This search covers 8 crystals of four elements. The goal is an effective electron mass of 0.253 mₑ, within 0.005 mₑ. Candidates are calculated one at a time with HSEsol in the unnamed plane-wave code.

We start from known values. The table shows the band gap of each candidate, taken from earlier calculations.

```
candidate,band gap (eV)
Ga2Cu2Se3S (C2),1.59
MgZnGe2As4 (I-4),1.21
GaCuSeS (Cc),1.78
LiAl2AgSe4 (I-4),3.13
ZnGaCuS3 (Cm),1.82
Ga2Cu2SeS3 (C2),1.99
LiAl2AgS4 (I-4),3.90
LiAl2AgTe4 (I-4),2.76
```

Earlier data on crystals of four elements help here. In these, the effective electron mass is mostly larger where the band gap is larger. This tells us which candidate to try. The first calculation is for LiAl2AgS4. It gives 0.327 mₑ. This is too high. So we pick a crystal with a smaller band gap: LiAl2AgTe4, with 2.76 eV. It gives 0.252 mₑ. The search ends with LiAl2AgTe4. Its value of 0.252 mₑ meets the target of 0.253 mₑ. It took two runs.